Task: find the strain along [100] under uniaxial stress at which Ta2O5 (Pmm2) has a mean nearest-neighbour distance of 1.935 Å, within 0.001 Å. The runs use PBE in VASP. The available settings are -1.5, -1, -0.5 and 0 %, and no others.

The calculation at -1 % comes first. It gives 1.940 Å.

So far the value is too high. Since stretching a crystal usually moves its atoms apart, we move to -1.5 %. The result is 1.935 Å. The result is close enough to 1.935 Å. The search ends after two runs.